The volume per atom of Zn2GaInNi4 (Pmmm) is to be brought to 12.422 Å³, within 0.004 Å³. The required biaxial strain in the (100) plane is found by runs with PBEsol, done in VASP. Runs are possible only at -3, -2, -1 and 0 %.

A first run at 0 % gives 12.490 Å³. The present value is too high. The side to search is set by a known relation: stretching a crystal usually gives it more volume. Accordingly -1 % is used. It yields 12.463 Å³. Moving on in the same direction, -2 % is tried. It gives 12.421 Å³. The target of 12.422 Å³ is met at -2 %, with 12.421 Å³. All together, three runs were needed. An interpolation between the runs places exactly 12.422 Å³ at about -1.98 %.